Candidates: 9 crystals that contain germanium. Target: a band gap of 1.49 eV, within 0.10 eV. Method LDA, code Quantum ESPRESSO 7.5, one candidate per run. The table lists the volume per atom of every candidate, taken from earlier calculations.

| candidate | structure | volume per atom (Å³) |
|---|---|---|
| CoSiGe | half-Heusler | 13.1 |
| SiGe5N8 | I-4 | 10.8 |
| Cr3Ge | Pm-3n | 11.3 |
| Hf2GeSnC2 | P3m1 | 17.7 |
| Si2GeN4 | R3m | 8.6 |
| Sr3Ga3Si2GeH3 | R3 | 17.6 |
| Ti2Pt2SiGe | P-4m2 | 16.5 |
| GeSiC2 | P-4m2 | 10.9 |
| Ru2Ge3 | P-4c2 | 14.7 |

The choice follows a trend seen in earlier results for crystals that contain germanium: where the volume per atom is larger, the band gap is mostly smaller.

Starting with SiGe5N8 gives a band gap of 2.51 eV. This is too high, so the next candidate has a larger volume per atom: Ru2Ge3, with 14.7 Å³. It gives 0.34 eV. From the last two points, a linear estimate points to a volume per atom of roughly 12.6 Å³. CoSiGe, with 13.1 Å³, is the nearest candidate left. Its result is 0.00 eV. Contrary to the rule of thumb, CoSiGe is further from the target than the previous candidate. The volume per atom is not the only factor. Since the value is below the target, a candidate with a smaller volume per atom follows: GeSiC2, at 10.9 Å³. Result: 1.44 eV. It matches the target of 1.49 eV. Search complete after four runs.